Using UPET 0.3.1 and PET-OMAD-S, we look for the pressure at which the calculated elastic constant C11 of SrF2 (fluorite) equals 137.77 GPa, allowing a deviation of 3.00 GPa. For this task, the runs have been set up at 0, 3, 6 and 12 GPa and at no other settings.

Our first run is at 0 GPa, and it comes out at 127.68 GPa. Run one took an extreme setting and fell short. Settings on one side are all that is left. Trying 3 GPa gives 136.52 GPa. That is close enough to the target of 137.77 GPa, and the search stops after two runs.